The biaxial strain in the (001) plane at which TaNbW2 (Pmmm) reaches the density I was after

At which biaxial strain in the (001) plane does the density of TaNbW2 (Pmmm) come to 15.7 g/cm³, within 0.1 g/cm³? I tried to answer this with PBEsol calculations in VASP 6.6.1. I could only run the calculations at -1.5, 0, +1.5 and +3 %, so the answer has to come from those settings.

I started at 0 % and got 16.2 g/cm³. So far the value was too high. It is well established that stretching a crystal usually lowers its density, so the next setting to try was +3 %, and it gave 15.7 g/cm³. This is within the tolerance, so the search is over.